# Finding the biaxial strain in the (001) plane at which NaCl (rock salt) reaches a target band gap

At which biaxial strain in the (001) plane does the band gap of NaCl (rock salt) reach 4.97 eV, within 0.01 eV? We answer this with PBEsol calculations in GPAW. The choice is limited to -1.5, -0.75, 0, +0.75 and +1.5 %. A run at a setting in between is not possible.

The first setting is −1.5 %. It gives 5.13 eV. The first run used the setting at one end of the range, and its result was too high. Only settings on one side remain. The next run uses −0.75 % and gives 5.09 eV. A straight line through the last two runs reaches the target at about +1.50 %. The nearest available setting is +1.5 %. It gives 4.95 eV. The target lies between the results at −0.75 % and +1.5 %. So we try +0.75 %, which lies between them. It gives 5.00 eV. We end with the pair +0.75 % and +1.5 %. They are neighbours, and their results lie on either side of 4.97 eV. Neither is within the tolerance. The closer one is +1.5 %, at 4.95 eV. Along a straight line between the two results, the target would be reached at about +1.20 %.